Finding the biaxial strain in the (11-20) plane at which NaLiTaVO6 (R3) has the desired density

The question is at which biaxial strain in the (11-20) plane the density of NaLiTaVO6 (R3) reaches 5.761 g/cm³, within 0.020 g/cm³. I answered it with LDA calculations in VASP 6.6.1. We can run the calculations at -2.4, -1.2, 0, +1.2 and +2.4 % and at no other setting.

At +1.2 %, the first calculation gives 5.716 g/cm³. So far the value is too low. The next setting follows from the fact that stretching a crystal usually lowers its density, which points to -1.2 %. Its result is 5.887 g/cm³. Since the results at -1.2 % and +1.2 % bracket the target, I ran 0 % next, which lies between them. It gives 5.803 g/cm³. The target of 5.761 g/cm³ lies between the results for the neighbouring settings 0 % and +1.2 %, but neither is within the tolerance. The closer one is 0 %, at 5.803 g/cm³. A straight line between the two results reaches the target at about +0.6 %.